The task was to find the isotropic strain that brought the volume per atom of HfB2 (P6/mmm) to 9.99 Å³, within 0.06 Å³. Each run was a PBEsol calculation done in the unnamed code. We restricted ourselves to -3, -2.5, -2, -0.5, 0, +0.5, +1, +1.5, +2, +2.5 and +3 %, because no calculations could be carried out at any other setting.

Our first run was at -2 %. It gave 9.16 Å³. We were too low at this stage. Since a stretched lattice has more volume per atom, we moved to +0.5 %, on the side that should correct this. That run gave 9.88 Å³. A straight line through the last two runs reached the target at about +0.88 %. The nearest setting available was +1 %, which gave 10.03 Å³. This met the target of 9.99 Å³ within the tolerance, so we stopped.